## Dependence of the mean nearest-neighbour distance of Ca2Zn2SeS3 (P3m1) on thickness of a film with (11-20) faces

This section determines, by PBE calculations in Quantum ESPRESSO, the thickness of a film with (11-20) faces that brings the mean nearest-neighbour distance of Ca2Zn2SeS3 (P3m1) to 2.4565 Å within 0.0010 Å. The set of permitted settings is restricted to 4.2, 6.3, 8.3 and 10.4 Å.

At 4.2 Å the calculation yields 2.4268 Å.
With 6.3 Å, the next run gives 2.4569 Å. This setting was chosen because the first run, made at the outermost available setting, gave a value below the target, which leaves settings on one side only.
The deviation from 2.4565 Å is within the tolerance. The search is complete after two runs.